### Which biaxial strain in the (10-10) plane gives BiFeO3 (R3c) the wanted in-plane stress

At which biaxial strain in the (10-10) plane does the in-plane stress of BiFeO3 (R3c) reach -1.5 GPa, within 0.3 GPa? We answer this with r2SCAN+rVV10 calculations in the unnamed plane-wave code. Only the settings -2, -1, +1 and +2 % are available for runs.

The first run, at +2 %, gives 2.7 GPa.

It is known that more stretching needs more tensile stress. The value so far is too high, so the next run uses +1 %, with a result of 1.4 GPa.

The last two runs define a line that meets the target near -1.2 %. Running at -1 %, the nearest setting, gives -1.6 GPa.

This falls within the tolerance. The search is complete after three runs.